# Formation energy across crystals of space group P4mm

This entry looks for a formation energy of -2.4306 eV/atom, to within 0.0800 eV/atom, among 11 crystals of space group P4mm, calculating one candidate at a time with rVV10 in VASP.

Below, each candidate with its mean atomic mass, which is known beforehand.

```
candidate   mean atomic mass (u)
CdSnSe2                    97.27
GeSnO2                     55.83
CdSnTe2                   121.58
Cd3Sn5O8                   66.17
MgCd3Cu2O6                 48.72
Cu3Sn5O8                   57.01
Ge3Sn5O8                   58.71
HfTi2Ge3O9                 42.41
CdSnS2                     73.81
PtGeSe2                   106.41
BaSnO2                     72.01
```

Within crystals of space group P4mm, earlier results mostly pair a higher mean atomic mass with a higher formation energy. The selection follows this. The search starts with Ge3Sn5O8, whose formation energy comes out at -1.3709 eV/atom. With the value too high, HfTi2Ge3O9 comes next for its lower mean atomic mass of 42.41 u, and it gives -2.4423 eV/atom. Found it. This crystal meets the tolerance after two runs.